We want the biaxial strain in the (001) plane at which the volume per atom of GaInAsP (Pmm2) comes to 24.97 Å³, give or take 0.03 Å³, and we are finding it with TPSS in VASP. Only -1, -0.5, 0, +0.5 and +1 % are open to us as settings for the runs.

First up is the run at 0 %, which gives 24.71 Å³. So far the result is too low. Since stretching a crystal usually gives it more volume, we moved to +1 % next, and that gave 24.97 Å³. This meets the target of 24.97 Å³ within the tolerance, and the search is finished.